Which of 10 crystals with the Heusler structure that contain cobalt has a lattice parameter a of 5.586 Å, within 0.020 Å? To find out, we calculate the lattice parameter a of one candidate after another with PBE in Quantum ESPRESSO 7.5. Each candidate's mean atomic mass, which is known beforehand, is given below.

| candidate | mean atomic mass (u) |
|---|---|
| TiAlCo2 | 48.2 |
| Co2PdGe | 74.2 |
| TiBeCo2 | 43.7 |
| Co2PtGe | 96.4 |
| Co2NiGe | 62.3 |
| Cr2TlCo | 91.8 |
| FeCo2Si | 50.4 |
| VCo2Sn | 71.9 |
| FeCo2Ge | 61.6 |
| Cr2GaCo | 58.2 |

Earlier results for crystals with the Heusler structure that contain cobalt show that those with a higher mean atomic mass mostly have a larger lattice parameter a. This guides the choice of the next candidate.

A first calculation, for FeCo2Ge, yields 5.740 Å. That is above the target, so we choose TiAlCo2, whose mean atomic mass of 48.2 u is lower. It gives 5.829 Å. Contrary to the rule of thumb, TiAlCo2 lies further from the target than before. So the mean atomic mass does not decide alone, and we go on. Since the value is too high, the next candidate is TiBeCo2, with a lower mean atomic mass of 43.7 u. Its result is 5.584 Å. This is the crystal that was looked for, so the search ends here.